For Rb5ICl4 (P4/mmm), the pressure is sought that gives a volume per atom of 38.5 Å³ to within 0.2 Å³. Each setting is evaluated with PBE in CP2K. Runs can be carried out at 0, 0.5, 1 and 1.5 GPa, and at no other settings.

The first run, at 0 GPa, gives 40.1 Å³. Given that pressure lowers the volume per atom, and that the present value is too high, the setting 0.5 GPa follows. Its result is 38.5 Å³. This lies within the tolerance, and the search ends.